# Setting the volume per atom of Hf3Ge3N8 (P-6) through the biaxial strain in the (0001) plane

This section finds the biaxial strain in the (0001) plane that gives Hf3Ge3N8 (P-6) a volume per atom of 14.535 Å³. The tolerance is 0.040 Å³. PET-OMat-S calculations in UPET 0.3.1 are used. Calculations can be done at -2, -1, 0, +1 and +2 % only.

At +1 %, the first run gives 15.123 Å³.

So far the value is too high. We know that stretching a crystal usually gives it more volume. The search therefore moves to -1 % and obtains 14.734 Å³.

Drawing a straight line through the last two results gives about -2.0 %. At -2 %, the nearest setting, the result is 14.546 Å³.

The target is met within the tolerance, and the search is complete.